## Locating a target minimum optical phonon frequency among crystals of space group P-3m1

Among 9 crystals of space group P-3m1, one with a minimum optical phonon frequency of 109 cm⁻¹, within 2 cm⁻¹, is sought. The minimum optical phonon frequency is calculated for one candidate after another with r2SCAN in VASP. For each candidate, the volume per atom from earlier calculations is shown in the table.

| candidate | volume per atom (Å³) |
|---|---|
| Rb2PtC2 | 26.323 |
| SrCd2As2 | 25.959 |
| VMoN2 | 9.314 |
| Si5Ge | 20.522 |
| La2SO2 | 19.801 |
| MgCd2Se2S | 21.286 |
| In3Cu2 | 19.245 |
| Gd2O3 | 14.206 |
| LuYAl2O6 | 11.413 |

Earlier results for crystals of space group P-3m1 show that a larger volume per atom mostly goes with a lower minimum optical phonon frequency. This is used to guide the choice.

A minimum optical phonon frequency of 66 cm⁻¹ is obtained for the first candidate, MgCd2Se2S. The value lies below the target. The next candidate, Gd2O3, has a smaller volume per atom (14.206 Å³) and yields 104 cm⁻¹. The last two results, joined by a straight line, suggest a volume per atom of about 13.274 Å³. Among those left, LuYAl2O6 (11.413 Å³) is closest, and it gives 108 cm⁻¹. The target value of 109 cm⁻¹ is reached with this crystal, after three runs in total.